This search finds the share of Si replaced by Ge that gives Si5SnN8 (Pm) an electronic permittivity of 4.86, within 0.04. Each run is an r2SCAN+D3(BJ)-ATM calculation in the unnamed plane-wave code. The crystal structures were relaxed beforehand with r2SCAN. Calculations are available only at 0, 40, 60, 80 and 100 %.

The search starts at 40 %, which gives 4.54. This is too low, and a single run does not show which way to go. A second run at 0 % gives 4.29.

By a linear estimate the target lies at about 91 %. The run at 100 %, the nearest setting, gives 5.00. A straight line through the two latest results meets the target near 80 %, so the next run uses 80 % and gives 4.88. The value falls within the tolerance, and no further runs are needed.